I look for a mean nearest-neighbour distance of 2.2777 Å, within 0.0400 Å, among 13 crystals of three elements. Each candidate is calculated separately with PBE in the unnamed code.

I already have the mean atomic mass for each candidate. It is listed here:

```
candidate	structure	mean atomic mass (u)
TiSi2C3	I-4m2	23.34
AuAsO2	P4mm	75.97
Li2GeS3	Cc	30.45
ZnCd2Se3	Imm2	87.85
Hg2AsBr	R-3m	139.00
ZrSiO4	P2_1	30.55
Si5GeC6	P3m1	23.76
LiCuS	P4/nmm	34.18
NbBC2	R3m	31.93
ScGa5N6	P3m1	39.80
Ag3AuSn4	C2/m	124.43
Al2Ga3P5	R3m	41.80
NbPbO3	cubic perovskite	69.62
```

My choice follows earlier results for crystals of three elements, in which the mean nearest-neighbour distance is mostly larger where the mean atomic mass is higher.

I begin with Al2Ga3P5 and get a mean nearest-neighbour distance of 2.3830 Å. That is above the target. Next is Li2GeS3, with a lower mean atomic mass of 30.45 u. Result: 2.2807 Å. This crystal meets the target. Done after two runs.